Objective: a defect formation energy of -4.2 eV ± 0.2 eV among 12 point defects in crystals that contain yttrium. Method: PBE in the unnamed plane-wave code, one candidate per run. Table of outward shifts of the neighbours for all candidates, taken from earlier calculations:

| candidate | crystal structure | defect | mean outward shift of neighbours (Å) |
|---|---|---|---|
| YScCo4B4 | P4/mmm | Sc vacancy, cell of 39 atoms | -0.023 |
| Y2AlSi2 | Immm | Si vacancy, cell of 34 atoms | -0.007 |
| YZr2Hf | P3m1 | Zr-on-Y antisite (site 1 of 3), cell of 48 atoms | -0.038 |
| YScInN3 | P3m1 | Sc-on-In antisite, cell of 24 atoms | -0.050 |
| YGa2N3 | P3m1 | Y vacancy, cell of 23 atoms | -0.030 |
| Y2ScAlN4 | R3m | N vacancy (site 1 of 8), cell of 47 atoms | 0.067 |
| Y2Sc3N5 | I4/mmm | N vacancy (next to 6 Sc), cell of 49 atoms | 0.113 |
| Y2O3 | Ia-3 | Y vacancy (site 2 of 2), cell of 39 atoms | 0.318 |
| Y2Sc3InN6 | Pm | N vacancy (site 6 of 6), cell of 35 atoms | 0.018 |
| Y2InTl5 | I4/mmm | In vacancy, cell of 31 atoms | -0.046 |
| YAl2 | cubic Laves | Al vacancy, cell of 47 atoms | -0.015 |
| YNiO3 | Pnma | Y vacancy, cell of 39 atoms | 0.130 |

In earlier results for point defects in crystals that contain yttrium, outward shifts of the neighbours and defect formation energies mostly moved in the same direction: a larger outward shift of the neighbours, a higher defect formation energy. This trend guides the selection here. Starting with the Sc vacancy in YScCo4B4, the calculated defect formation energy is 4.5 eV. Too high. Moving to a smaller outward shift of the neighbours, the Sc-on-In antisite in YScInN3 (-0.050 Å) is calculated and yields -4.2 eV. This is the crystal that was looked for, and the search ends.